The aim is to find the share of S replaced by Se at which the mean nearest-neighbour distance of Bi3SbTe3S3 (Cm) reaches 2.8622 Å, within 0.0020 Å. This is determined by calculations with PBE+D3 in CP2K. Runs can be carried out at 0, 33.3, 66.7 and 100 % and at no other settings.

The first setting tested was 100 %, giving 2.9521 Å. A value that was too high was obtained with the first run, which used an extreme setting. Settings on one side only are left to be tried. 33.3 % was run next and yielded 2.8610 Å.

With this result inside the tolerance, the search was concluded after two runs. An exact value of 2.8622 Å would be expected at approximately 34.2 %, by interpolation between the runs.